Among 13 crystals of space group P-1, the task is to find one with a band gap of 3.275 eV, within 0.100 eV. Candidates were run with HSE06 in the unnamed plane-wave code, one by one.

The mean nearest-neighbour distance of each candidate is known from earlier calculations and listed below.

| candidate | mean nearest-neighbour distance (Å) |
|---|---|
| ZrHfSi4 | 2.5595 |
| PdPt3Si4 | 2.4158 |
| ZrTa8Nb | 2.8420 |
| TiTa8NbMo2 | 2.7455 |
| V2CuO6 | 1.7184 |
| Al2AgAu | 2.6263 |
| TaVO5 | 1.7762 |
| Nb2Cu3O8 | 1.8951 |
| Al3GaAs2P2 | 2.3620 |
| Y2Sc4As3Te3 | 2.7895 |
| Na4Ag5P3 | 2.5078 |
| MgMnW2O8 | 1.8701 |
| AlGa3As2P2 | 2.3576 |

Within crystals of space group P-1, the mean nearest-neighbour distance and the band gap have mostly moved in opposite directions in earlier results: a larger mean nearest-neighbour distance, a smaller band gap. That helps decide where to look.

A first calculation for Al3GaAs2P2 yields a band gap of 1.034 eV. Too low, so we looked for a smaller mean nearest-neighbour distance. The choice is TaVO5, whose mean nearest-neighbour distance is 1.7762 Å, and the result is 3.272 eV. This crystal is the one we were looking for, so the search stops here.